At which share of Ag replaced by In does the distance to the site's neighbours of Ag (hcp) come to 2.980 Å, within 0.001 Å? Runs with SevenNet-0 in SevenNet were made to find out. The set of settings was fixed in advance at 0, 2.78, 4.17 and 6.25 %, so runs could be made at these values only.

The first run, at 0 %, gave 2.947 Å. With the first run already at the end of the available settings and its result too low, only one side was left to search. The run at 4.17 % followed and gave 2.980 Å. The result fell within the tolerance, and no further runs were needed.